Target for this search: a band gap of 5.0 eV for NaBr (rock salt), within 0.1 eV, set by choosing the share of Br replaced by Cl. The runs are done with PBEsol in VASP. Runs are possible only at the following settings: 0, 25, 50, 75 and 100 %.

The first run, at 50 %, gives 4.5 eV.

Next comes 75 %, because the value is too low and one run alone does not tell which way to go. This gives 4.7 eV.

Since the value moved the right way but fell short, 100 % is tried next, with a result of 5.0 eV.

The search is complete after three runs, since the value meets the tolerance.